At which strain along [0001] under uniaxial stress does InP (wurtzite) have a minimum direct gap of 0.39 eV, within 0.01 eV? To be answered by PW91 calculations in FLEUR MaX-R8.1. Before the runs, all structures had been relaxed with PBEsol. Runs are available only at 0, +1.2, +2.4 and +3.6 %.

The first calculation, at 0 %, gives 0.68 eV. Result of the first run is above the target. That run already sat at the limit of the range, so the search can only move one way. +2.4 % gives 0.49 eV.

A line through the last two results gives about +3.7 %. Nearest setting is +3.6 %, result 0.39 eV. This is within the tolerance around the target of 0.39 eV, so the search ends here after three runs.